The aim here is to find the pressure at which the lattice parameter c of LiNbO3 (R3c) reaches 13.79 Å within 0.04 Å, using LAK calculations in VASP. Runs are available at 0, 4, 8 and 16 GPa and at no other settings, which means the setting in question can only be one of these.

The initial run is made at 0 GPa and gives 14.13 Å. It is known that pressure usually shortens the lattice parameters. With the current value too high, this pointed the search toward 8 GPa, and the run there gave 13.89 Å. The change went the right way but fell short, and a run further along, at 16 GPa, yields 13.67 Å. Although 13.79 Å falls between the results of the adjacent settings 8 GPa and 16 GPa, neither lies within the tolerance, so the search ends without a match. The best available setting is 8 GPa, giving 13.89 Å, and interpolating linearly between the two results gives about 11.6 GPa.